Calculations with PBEsol in VASP are used to determine the strain along [0001] under uniaxial stress at which MgZrBi2 (R-3m) has a transverse strain of 0.37 %, within 0.04 %. Runs can be carried out at -1, -0.5, +0.5 and +1 %, and at no other settings.

A first calculation is made at +1 % and gives -0.41 %.
Given that a crystal that is stretched in one direction usually shrinks across it, and that the present value is too low, the setting -0.5 % follows. Its result is 0.19 %.
According to a linear estimate from the last two runs, the target lies at about -0.95 %. A run at the nearest available setting, -1 %, gives 0.38 %.
Since the target of 0.37 % is met within the tolerance, the search stops here.